Lattice parameter c of La2MgBiO6 (R-3) as a function of pressure

This memo describes a search for the pressure at which La2MgBiO6 (R-3) has a lattice parameter c of 13.3898 Å, with a tolerance of 0.0300 Å. The calculations use PET-MAD-S 1.6 in UPET. Calculations are available only at the following settings: 0, 4, 8 and 12 GPa.

The starting point is 0 GPa. The result there is 14.0264 Å. At this stage the result is too high. It is known that pressure usually shortens the lattice parameters. The search therefore moves to 4 GPa, where the value is 13.7603 Å.

The linear estimate based on the last two runs is approximately 9.6 GPa. The closest setting that can be used is 8 GPa, and it yields 13.5640 Å. From a straight line through the previous two points, the target should be reached at roughly 11.5 GPa. The next run, at 12 GPa, gives 13.4064 Å. This is within the tolerance of the target, and the search ends.

A summary of the runs, arranged in the order in which they were made, is given in the following table.

```
pressure (GPa)    c (Å)
0               14.0264
4               13.7603
8               13.5640
12              13.4064
```